Search over strain along [001] under uniaxial stress for Mn3Ge (Cu3Au type). Target uniaxial stress: -1.78 GPa ± 0.20 GPa. Method PBEsol, program GPAW. The available settings are -3, -1.5, +1.5 and +3 %, and no others can be run.

First run at -1.5 % gives -0.97 GPa.

As more stretching needs more tensile stress, a value that is too high calls for a step toward -3 %. That run gives -1.69 GPa. That meets the target of -1.78 GPa within tolerance. Search closed after two runs.